To find the biaxial strain in the (001) plane for which the volume per atom of C (diamond) is 5.752 Å³ (within 0.020 Å³), I ran a series of PBEsol calculations in VASP. Only -2.4, -1.2, 0, +1.2 and +2.4 % can be used as settings.

At 0 %, the first calculation yields 5.624 Å³. I found the value to be too low. As stretching a crystal usually gives it more volume, the next setting to try was +2.4 %, and it gave 5.861 Å³. Drawing a straight line through the two most recent results puts the target at roughly +1.3 %. The nearest setting I can use is +1.2 %. It gives 5.742 Å³. That is close enough to the target of 5.752 Å³, and no further runs were needed.